Screening crystals of space group Pm for a chosen maximum atomic spin moment

Target: a maximum atomic spin moment of 1.2 μB (tolerance 0.1 μB) among 8 crystals of space group Pm. I run PBEsol in the unnamed plane-wave code on one candidate after another. The density of states at the Fermi level of every candidate is known from earlier calculations. I list them here.

| candidate | DOS at the Fermi level (states/eV per atom) |
|---|---|
| V2Pd3PtGe2 | 0.8 |
| FePd3B4 | 0.4 |
| FeCo3B4 | 0.4 |
| FePt3B4 | 0.4 |
| Ba2VBiO6 | 0.2 |
| CdCo3O4 | 0.8 |
| Ba2VSbO6 | 0.2 |
| FeNi3B4 | 0.4 |

Earlier results for crystals of space group Pm show that those with a higher density of states at the Fermi level mostly have a larger maximum atomic spin moment. I use this to choose the next candidate.

The first crystal I calculate is Ba2VBiO6, with a maximum atomic spin moment of 0.3 μB.

Too low. I switch to a higher density of states at the Fermi level, choosing FePd3B4 at 0.4 states/eV per atom: 1.0 μB.

That is below the target. I move to a higher density of states at the Fermi level and take V2Pd3PtGe2 (0.8 states/eV per atom), which gives 1.2 μB.

That is the one. I stop here.